# Finding a crystal with the right electron affinity among films that contain silicon

Which of these 9 films that contain silicon has an electron affinity of 2.47 eV, give or take 0.10 eV? We go through them one by one, computing the electron affinity with WC in Quantum ESPRESSO. Before any of this, the structures had been relaxed with a different method, PBEsol. Each candidate's band gap is already known from earlier calculations, and the table below lists them:

```
candidate        crystal structure                               film  band gap (eV)
SiGe2Br(001)                     –  10 Å, H-capped, Br at the surface           0.59
La2Si3N4O3(100)            P-42_1m                              3.9 Å           2.66
SnSiO4(010)                   Cmmm                             12.9 Å           1.50
Sc2TiSiO7(010)                  Cm                              8.7 Å           3.90
Y2Si2O7(110)                  C2/m                             16.1 Å           4.31
Si5Ge(100)                   I-4m2                    7.7 Å, H-capped           1.08
SiGe2H(001)                      –   10 Å, H-capped, H at the surface           0.83
SiGeN2O(010)                    Cm                              8.9 Å           1.96
SiO2(0001)                  P3_221                              9.1 Å           3.62
```

Earlier results for films that contain silicon show that a larger band gap mostly goes with a smaller electron affinity, and we use that to pick the next candidate.

The first calculation is for Si5Ge(100), and the result is 3.59 eV.

We're above the target, so we pick SiGeN2O(010), whose band gap of 1.96 eV is larger. That gives 4.61 eV.

The result for SiGeN2O(010) moved away from the target, against the rule of thumb, so the band gap isn't the whole story. Still, the search goes on. We're above the target, so we pick Y2Si2O7(110), whose band gap of 4.31 eV is larger. That gives 2.05 eV.

The linear estimate from the last two results is a band gap of about 3.92 eV. Of those left, Sc2TiSiO7(010) is nearest, with 3.90 eV, and it comes out at 2.48 eV.

So the search stops here, since this crystal is the one we were after, found after four runs.